The task was to set the biaxial strain in the (0001) plane so that Li2TaNbO6 (R3) had a minimum direct gap of 5.998 eV, within 0.007 eV. Calculations with GLLB-SC in GPAW 26.7.0 answered it. The geometries came from an earlier relaxation with PBE. The available settings were -2.4, -1.2, 0, +1.2 and +2.4 %. No others could be used.

We started at 0 %. The result was 6.087 eV. That was too high. One run did not show which way to go, so we tried +1.2 %. It gave 6.044 eV.

Fitting a straight line to the last two points gave about +2.5 %. At +2.4 %, the nearest available setting, the value was 5.996 eV. The target was 5.998 eV, and this result fell within the tolerance. The search ended.